At what strain along [100] under uniaxial stress is the band gap of NaYC2O6 (C2) equal to 5.329 eV, within 0.004 eV? We answer with r2SCAN runs in VASP. Before these calculations, the crystal structures were relaxed with PBE. Only the settings -1.6, -0.8, 0, +0.8 and +1.6 % can be used for runs.

Run 1, at 0 %, gives 5.310 eV. The value is below the target, but one point gives no direction. A second run at +0.8 % gives 5.289 eV. A straight line through the last two runs reaches the target at about -0.72 %. The nearest available setting is -0.8 %, which gives 5.330 eV. This lies within the tolerance, so the search ends after three runs.

All runs described above appear in the table below, in the sequence in which they were carried out.

```
strain (%)	band gap (eV)
0	5.310
0.8	5.289
-0.8	5.330
```